Suppose we want the minimum direct gap of Si2GeN4 (P2_1/m) to be 3.863 eV, within 0.020 eV. At which biaxial strain in the (010) plane does this happen? We find out through calculations with PBEsol, run in VASP. Only -1, -0.5, 0, +0.5 and +1 % are available as settings for the runs, and any answer must be chosen from among them.

At 0 %, the starting point of the search, the result is 3.775 eV.

So far the result is too low. With only one point we do not know which way the setting should move, so a second run at −1 % follows, giving 3.953 eV.

Using a straight line through the last two points, we estimate that the target lies at about −0.49 %. The run at −0.5 %, the nearest available setting, yields 3.867 eV.

The result lies within the tolerance, which means the search is finished. Reaching 3.863 eV took three runs.